We want to know the biaxial strain in the (010) plane at which Ni3Cu5 (P2/m) has a density of 8.639 g/cm³, to within 0.020 g/cm³. The runs below were done with EAM in LAMMPS 22 Jul 2025. Results can be looked up for the settings -1.5, -0.75, 0, +0.75 and +1.5 %, but not for any intermediate setting.

The search begins with a run at −0.75 %. The result is 8.893 g/cm³.

We know that stretching a crystal usually lowers its density. With the value too high, the next run uses +0.75 % and gives 8.728 g/cm³.

Drawing a straight line through the last two results, we expect the target at about +1.56 %. The run at +1.5 %, the nearest setting we can use, gives 8.642 g/cm³.

The result lies within the tolerance, and no further runs are needed.